Among 12 crystals of three elements, a crystal with a band gap of 1.2 eV, within 0.2 eV, was sought. Candidates were calculated one after another using HSE06 in VASP. The candidates and their known mean atomic mass were as follows.

```
candidate	mean atomic mass (u)
Nb2MoO8 (Cmm2)	37
NbAlO4 (P2_12_12)	31
LiTaO3 (cubic perovskite)	47
KCdF3 (cubic perovskite)	42
Sr2CaSe3 (P-3m1)	75
CdHgS2 (R3m)	94
ZnMoO4 (P2/c)	38
BaTiS3 (P4mm)	56
SrCaF4 (P4/mmm)	34
ZnBeSe2 (Pmc2_1)	58
Ca2MgO3 (P-3m1)	25
K5Li3O4 (P-43m)	23
```

Among crystals of three elements, a higher mean atomic mass had mostly gone with a smaller band gap in earlier results, and the choice was guided by this.

The search began with SrCaF4, whose band gap came out as 9.0 eV. The value was too high. The search moved to a higher mean atomic mass with CdHgS2 (94 u), which gave 1.1 eV. The tolerance was met with this crystal, and the search ended.